The search looks among 13 films with (110) faces for one with a density of states near the Fermi level of 0.63 states/eV per atom, within 0.03 states/eV per atom. Each candidate is calculated in turn with PBEsol in the unnamed plane-wave code. Earlier calculations provide the mean nearest-neighbour distance of all candidates. They are collected in the table below.

| candidate | crystal structure | film | mean nearest-neighbour distance (Å) |
|---|---|---|---|
| Al13Co6Ni3Ir6Si2(110) | – | 8 Å, Si at the surface | 2.38 |
| Fe(110) | bcc | 7.9 Å | 2.40 |
| MnFe3(110) | P4/mmm | 7.8 Å | 2.38 |
| TiSi(110) | Pnma | 4.7 Å | 2.46 |
| Al5Co2NiIr2(110) | – | 8 Å, Al at the surface | 2.42 |
| Pt5Si4Ge(110) | – | 8 Å, Ge at the surface | 2.36 |
| AlPt5Si4(110) | – | 8 Å, Al at the surface | 2.36 |
| Al13Co6Ni3Ag2Ir6(110) | – | 8 Å, Ag at the surface | 2.45 |
| PtSi(110) | – | 8 Å, Si at the surface | 2.36 |
| Nb8Sn(110) | I4/mmm | 13.9 Å | 2.78 |
| Ta2CN(110) | Cmc2_1 | 8.2 Å | 2.14 |
| Al13Co6Ni3Pt2Ir6(110) | – | 8 Å, Pt at the surface | 2.44 |
| TiAlCoRu(110) | F-43m | 6.3 Å | 2.47 |

For films with (110) faces, earlier results link a larger mean nearest-neighbour distance with a higher density of states near the Fermi level in most cases. The choice of the next candidate followed this rule.

1. The first calculation, for AlPt5Si4(110), gives 0.37 states/eV per atom.
2. This is too low. A crystal with a larger mean nearest-neighbour distance is next. This is TiAlCoRu(110), with a mean nearest-neighbour distance of 2.47 Å. It gives 0.78 states/eV per atom.
3. From the last two results, a linear estimate gives a mean nearest-neighbour distance of about 2.43 Å. The next candidate is Al13Co6Ni3Pt2Ir6(110), with 2.44 Å. It gives 0.65 states/eV per atom.

This crystal is therefore the one sought.